At which pressure does the band gap of Cs2SiF6 (Fm-3m) reach 8.67 eV, within 0.06 eV? Calculations with r2SCAN in VASP answer this. We can run the calculation at 0, 2.5, 5 and 10 GPa only.

At 5 GPa, the first run gives 8.95 eV. This is above the target. With only one run, the direction is unclear. So we also run at 0 GPa. The result is 8.13 eV.

From the last two runs, a straight line puts the target at about 3.3 GPa. The nearest setting is 2.5 GPa. There we get 8.63 eV. The value lies within the tolerance, so we stop.